## Search over pressure for a wanted Fermi velocity of AlWMo (Imm2)

Calculations with SCAN in VASP were used to find the pressure at which AlWMo (Imm2) has a Fermi velocity of 5.270 ×10⁵ m/s, within 0.010 ×10⁵ m/s. Structural relaxation had been carried out beforehand with PBE. The answer has to be looked for among 0, 4, 8 and 16 GPa, since runs are possible at these settings only.

A value of 5.197 ×10⁵ m/s was obtained from the first run, at 0 GPa. Since the first run already used an extreme setting and its value came out too low, the search could only continue in one direction. The next run was made at 4 GPa, which gave 5.273 ×10⁵ m/s. The tolerance is met by this value, so the search was concluded.